## Finding a crystal with a target maximum zone-centre phonon frequency without LO shift among crystals that contain calcium

Among 12 crystals that contain calcium, I look for a maximum zone-centre phonon frequency without LO shift of 472.98 cm⁻¹ within 9.00 cm⁻¹. Each candidate is calculated in turn with PET-OMat-S in UPET 0.3.1. For each candidate, earlier calculations provide the bulk modulus, which I list below.

```
candidate	bulk modulus (GPa)
CaMg2N2 (P-3m1)	100
CaHfMn4Si4 (C2/m)	134
CaAl2 (cubic Laves)	54
CaMnFeP2 (I-4m2)	83
Ca2AlPd2 (Fdd2)	56
CaZn2CdO4 (Amm2)	94
Ca2ZnP2 (I4/mmm)	41
BaCaLi2Bi2 (P-3m1)	29
CaSi6 (Cmcm)	71
CaScBiTe2Se2 (P2/m)	35
CaFe2PbO6 (P4/mmm)	132
CaCu2SnSe3S (Cm)	49
```

Since earlier results for crystals that contain calcium mostly pair a higher bulk modulus with a higher maximum zone-centre phonon frequency without LO shift, I use the bulk modulus to pick which candidate to try.

CaFe2PbO6 is calculated first and gives 542.52 cm⁻¹. Too high. A crystal with a lower bulk modulus comes next, namely CaMg2N2 at 100 GPa, which gives 473.90 cm⁻¹. The value agrees with 472.98 cm⁻¹ within the tolerance, so this crystal is the answer to the search.